To find the biaxial strain in the (100) plane that brings the density of TiCoMo (Ima2) to 8.10 g/cm³ (within 0.02 g/cm³), I ran a series of r2SCAN+rVV10 calculations with the unnamed code. The settings available are -1.2, 0, +1.2 and +2.4 %. No other values can be run.

I started at -1.2 %, which gives 8.21 g/cm³.
At this point the result is too high. The physics helps here: stretching a crystal usually lowers its density. So +1.2 % is the sensible next step, and it returns 7.98 g/cm³.
A straight line through the last two runs reaches the target at about -0.1 %. The nearest available setting is 0 %, which gives 8.09 g/cm³.
That is within the tolerance, so the search stops here.